### A crystal with a set elastic constant C11, chosen from crystals that contain selenium

The task is to find, among 11 crystals that contain selenium, a crystal whose elastic constant C11 lies within 2 GPa of 55 GPa. Candidates are calculated one after the other with PET-OMat-S in UPET. Values of the mean nearest-neighbour distance for all candidates come from earlier calculations and are shown here.

| candidate | structure | mean nearest-neighbour distance (Å) |
|---|---|---|
| MgPb2Te2Se | P-3m1 | 3.06 |
| Rb3SbSe4 | I-42m | 2.86 |
| CdSnSeS | R-3m | 2.86 |
| Mg5HgTe4Se2 | P3m1 | 2.72 |
| Mn3SeS2 | I-4m2 | 2.47 |
| Zn4TeSe2S | P3m1 | 2.47 |
| Zn4Te2SeS | P3m1 | 2.49 |
| Zn8Te3SeS4 | P3m1 | 2.43 |
| K3BaSe2Cl | P4/mmm | 3.23 |
| MgZn5Te3Se3 | P3m1 | 2.55 |
| Cd5Hg3Se4S4 | R3m | 2.62 |

Since earlier results for crystals that contain selenium show that those with a larger mean nearest-neighbour distance mostly have a lower elastic constant C11, the mean nearest-neighbour distance of each candidate offered a guide to where its elastic constant C11 would lie.

The search starts with Zn4Te2SeS, which gives an elastic constant C11 of 83 GPa.

The result lies above the target. The next candidate therefore has a larger mean nearest-neighbour distance: Rb3SbSe4, at 2.86 Å, which gives 16 GPa.

According to a straight line through the last two results, a mean nearest-neighbour distance of about 2.64 Å should meet the target. The closest of the remaining crystals is Cd5Hg3Se4S4, with 2.62 Å, which gives 73 GPa.

The last two results, joined by a straight line, point to a mean nearest-neighbour distance of about 2.70 Å. Running Mg5HgTe4Se2 (2.72 Å), the nearest remaining, gives 54 GPa.

The search ends here, as this crystal is the one that was looked for.